We search 8 crystals of space group P2_1/c for one with a formation energy of −1.72 eV/atom to within 0.07 eV/atom, running LDA calculations in Quantum ESPRESSO one candidate at a time. The candidates and their mean atomic mass, which is known in advance, are as follows.

```
candidate  mean atomic mass (u)
Mn2P2O7                    25.8
VRuO4                      36.0
VOF                        28.6
CuAgF4                     41.2
TaSeN                      91.3
PdPtSe2S2                  87.3
Ca2HfSnO6                  47.3
TaSN                       75.7
```

We let earlier results for crystals of space group P2_1/c guide the choice. In those, the ones with a higher mean atomic mass mostly have a higher formation energy. Our first calculation is for PdPtSe2S2, and it gives a formation energy of −0.33 eV/atom. Since the result is above the target, we pick a crystal with a lower mean atomic mass, namely Ca2HfSnO6 (47.3 u). It gives −3.22 eV/atom. From a straight line through the last two points, the target should sit at a mean atomic mass of about 68.1 u. TaSN, at 75.7 u, is the closest one left and gives −1.22 eV/atom. This search ends without a hit. The guiding rule, together with the three runs made, suggests a mean atomic mass somewhere from 47.3 u to 75.7 u, yet every candidate left to try sits outside that range. The nearest value came from TaSN, at −1.22 eV/atom.